### Locating a desired density of states near the Fermi level among crystals of space group P4/mmm that contain oxygen

Calculations with LAK in VASP 6.6.1, performed for one candidate at a time, were used to find which of 14 crystals of space group P4/mmm that contain oxygen has a density of states near the Fermi level of 0.561 states/eV per atom, within 0.020 states/eV per atom. Values of the volume per atom from earlier calculations are available for all candidates and are collected in the table below.

| candidate | volume per atom (Å³) |
|---|---|
| LiNiO2 | 7.937 |
| ReWO6 | 13.727 |
| CrSeO6 | 11.582 |
| HfWO4 | 10.464 |
| CrMoO6 | 12.871 |
| CrSO6 | 10.938 |
| LiTiO2 | 8.851 |
| Sr2Ti2O5 | 13.420 |
| Ba2TaSnO6 | 14.956 |
| BaAl2SnO6 | 10.882 |
| Ba2TaRuO6 | 13.920 |
| Ca2Ti2O5 | 12.428 |
| CrTeO6 | 12.599 |
| Ti2Pb2O5 | 14.324 |

For crystals of space group P4/mmm that contain oxygen, earlier results indicate that the density of states near the Fermi level is mostly lower where the volume per atom is larger. This served as a guide in the search.

For CrSO6, the first candidate, the calculated density of states near the Fermi level is 0.294 states/eV per atom.

The result falls short of the target. Moving to a smaller volume per atom, we calculated LiNiO2 (7.937 Å³) and obtained 0.550 states/eV per atom.

Accordingly, this is the crystal being sought, found after two runs.